## Tuning the minimum direct gap of Mg2SiO4 (spinel) by shear strain between [001] and [110]

Target: a minimum direct gap of 6.04 eV for Mg2SiO4 (spinel), within 0.01 eV. Setting varied: shear strain between [001] and [110]. Method: r2SCAN+D4 in the unnamed code. Values are available at 0, +1.8, +3.6 and +5.4 %. Other settings have no entries.

Run 1 is at +3.6 %. The result is 5.96 eV.

Too low. A single run gives no direction, so we try 0 %. The result is 6.04 eV.

The result is within the tolerance, so no further run is needed.